**Search over pressure for the target density of RbKCd2O3 (R-3m)**

This search looks for the pressure at which the density of RbKCd2O3 (R-3m) comes to 3.5 g/cm³, within 0.1 g/cm³, using PBE in VASP 6.6.1. The available runs cover 0, 1, 2 and 3 GPa and no other settings.

We start at 0 GPa and obtain 3.2 g/cm³. The value so far is too low. Since pressure raises the density, the search moves to 1 GPa, which gives 3.5 g/cm³. The target of 3.5 g/cm³ is met within the tolerance, so no further run is needed.